The question now is which of 10 crystals that contain germanium has a formation energy of -0.56 eV/atom, to within 0.07 eV/atom. I calculate the formation energy with PBE+U in VASP 6.6.1, one candidate at a time. I already know the mean atomic mass of all candidates. Here it is:

| candidate | structure | mean atomic mass (u) |
|---|---|---|
| MnCoGeO4 | C2/m | 35.8 |
| Eu3SiGe | Cmmm | 111.3 |
| BaCo2Ge2O8 | P1 | 40.6 |
| Ba2Eu3Ge7 | P-62m | 103.2 |
| Ba2Mn5Ge3O18 | P-6 | 37.7 |
| MgMn3Ge2O8 | C2/m | 33.0 |
| Ni2Ge2O7 | C2/m | 34.1 |
| LuCoGe2O7 | Cmme | 44.7 |
| EuPt4Ge12 | Im-3 | 106.1 |
| Cs2MnGe3O9 | P6_3/m | 45.5 |

Earlier results tell me that, for crystals that contain germanium, the formation energy mostly follows the mean atomic mass. This guides which candidate I try next. The first candidate is Cs2MnGe3O9. It gives -2.07 eV/atom. Since the value lies below the target, I choose a crystal with a higher mean atomic mass. This is Eu3SiGe (111.3 u), which gives -0.47 eV/atom. Drawing a straight line through the two latest points, I expect the target at a mean atomic mass of about 107.6 u. I take EuPt4Ge12, at 106.1 u, the nearest one left, and obtain -0.36 eV/atom. The result for EuPt4Ge12 moved away from the target, against the rule of thumb, so the mean atomic mass is not all that matters. I carry on with the search. Since the value lies above the target, I choose a crystal with a lower mean atomic mass. This is Ba2Eu3Ge7 (103.2 u), which gives -0.58 eV/atom. Ba2Eu3Ge7 meets the target of -0.56 eV/atom with -0.58 eV/atom, after four runs.